Out of 11 crystals that contain strontium, one is sought whose formation energy equals -2.796 eV/atom within 0.070 eV/atom. The formation energy is computed candidate by candidate with SevenNet-0 in SevenNet.

The mean nearest-neighbour distance of every candidate is known from earlier calculations. The following table collects these values.

```
candidate   structure  mean nearest-neighbour distance (Å)
Sr2RuPbO6      P4/mmm                               2.1992
Sr2HfPbO6      P4/mmm                               2.2537
SrTiSeO2         Pmm2                               2.1957
SrReF6           R-3m                               2.0681
SrBi2O6         P-31m                               2.1999
BaSrZr2O6       I-42m                               2.2480
Sr2TiTaO6       Fm-3m                               2.1724
SrSnSO2        P4/mmm                               2.3394
Sr2LaTaO6        Pmm2                               2.1088
SrZn2N2         P-3m1                               2.2682
Sr3HfTi2O9     P4/mmm                               2.1446
```

Among crystals that contain strontium, the mean nearest-neighbour distance and the formation energy mostly rise together, according to earlier results. The search uses this relation.

BaSrZr2O6 is calculated first. The result is -3.259 eV/atom.

Since the result is too low, a candidate with a larger mean nearest-neighbour distance is chosen. SrZn2N2 has a mean nearest-neighbour distance of 2.2682 Å and gives -0.304 eV/atom.

Fitting a straight line through the last two results points to a mean nearest-neighbour distance of about 2.2512 Å. Sr2HfPbO6 is the closest candidate left, at 2.2537 Å, and gives -2.520 eV/atom.

The search ends without a match. The results so far and the rule that guided the search put the mean nearest-neighbour distance of the wanted crystal between 2.2480 Å and 2.2537 Å. None of the untried candidates falls in that range. The closest result was that of Sr2HfPbO6, at -2.520 eV/atom.